Target: a mean nearest-neighbour distance of 2.302 Å for AlP (wurtzite), within 0.002 Å. Setting varied: thickness of a film with (10-10) faces. Method: LDA in CP2K 2026.2. Keep in mind that the calculations are available at 6.7, 10, 13.4 and 16.7 Å and at no other settings.

The first run, at 6.7 Å, gives 2.285 Å. Starting from an extreme setting, the first result was too low. Settings on that side are exhausted by definition, so we move inward to 13.4 Å. The result there is 2.314 Å.

The target is bracketed by 6.7 Å and 13.4 Å. A run at 10 Å, in between, gives 2.303 Å. This falls inside the tolerance, so no further runs are needed. In total the search took three runs.